Effective electron mass as a selection criterion for crystals that contain aluminium

This section describes a search among 11 crystals that contain aluminium for one whose effective electron mass equals 0.6 mₑ, within 0.1 mₑ. Each candidate is calculated individually with PBEsol in GPAW.

Values of the minimum direct gap from earlier calculations are available for each candidate and are shown in the table below.

| candidate | structure | minimum direct gap (eV) |
|---|---|---|
| Sr2NbAlO6 | I4/m | 3.095 |
| ScAl3In2N6 | P3m1 | 0.752 |
| TaAlO4 | P2_1 | 3.057 |
| Al5InSb2As4 | Pmm2 | 0.581 |
| Al2In3SbAs4 | Cm | 0.311 |
| Lu2AlBiO6 | I4/m | 1.958 |
| La2ScAlO6 | P-6m2 | 3.334 |
| ScAlGa2O6 | Cm | 3.076 |
| AlCuO2 | P6_3/mmc | 2.517 |
| AlGa2As3 | I-4m2 | 0.808 |
| LaYAl2O6 | R32 | 4.594 |

Previous calculations on crystals that contain aluminium show a tendency for the effective electron mass to be larger when the minimum direct gap is larger. This tendency informs the choice of the next candidate. LaYAl2O6 is taken as the first candidate. The calculated effective electron mass is 1.3 mₑ. Being above the target, this result points to a crystal with a smaller minimum direct gap. Sr2NbAlO6, whose minimum direct gap is 3.095 eV, gives 0.9 mₑ. A straight line through the last two results places the target at a minimum direct gap of about 1.971 eV. Of the remaining candidates, Lu2AlBiO6 comes closest, at 1.958 eV, and gives 0.5 mₑ. This is the crystal that was sought, and the search concludes here.